Using PET-OMat-S in UPET 0.3.1, we calculate the change in volume per atom of 15 point defects in crystals that contain sulfur one at a time until one comes to 3.064 %, within 0.200 %.

From earlier calculations, the candidates have these values of distance to the site's neighbours:

```
candidate   crystal structure                                                              defect  mean distance to neighbours (Å)
Zn3HgSeS3                P3m1                                          Ga-doped, cell of 32 atoms                           2.4317
SnS                      Pnma                                          Pb-doped, cell of 32 atoms                           2.7963
ZnCdHgS3                 P3m1  Mn-doped, +2% biaxial strain in the (0001) plane, cell of 24 atoms                           2.4856
MgCdS2                    R3m                                          As-doped, cell of 28 atoms                           2.5791
Mg4TeSeS2                P3m1                    12.5% As, −2% biaxial strain in the (0001) plane                           2.5372
Cd2SO                    Cmmm  N-doped, +0.5% biaxial strain in the (110) plane, cell of 32 atoms                           2.3629
Zn6TeS5                    Cm                                          In-doped, cell of 24 atoms                           2.6174
Cu3SbS4                 I-42m                                          Pt-doped, cell of 32 atoms                           2.3380
Cd4Se3S                 P-43m                                          In-doped, cell of 32 atoms                           2.6304
La2Sb2TeS              P4/nmm                                          Se-doped, cell of 24 atoms                           3.0761
ZnHgS2                     Cm                                          Mg-doped, cell of 36 atoms                           2.5057
Zn3CdTe2S2               Cmm2                                                            12.5% As                           2.4532
HgS               zinc blende                                          Ag-doped, cell of 54 atoms                           2.5374
KS                      P-62m                                                            16.7% Br                           3.0850
Ir2SbAsS2                P2_1                                          Te-doped, cell of 24 atoms                           2.5571
```

In earlier results for point defects in crystals that contain sulfur, candidates with a larger distance to the site's neighbours have mostly had a larger change in volume per atom, which points the search in a useful direction. The search begins with Pb-doped SnS, which gives 0.545 %. To bring the value up, we pick KS with 16.7% Br, whose distance to the site's neighbours of 3.0850 Å is larger. This yields 3.068 %. This result is within the tolerance of the target value, so the search stops, having needed two runs.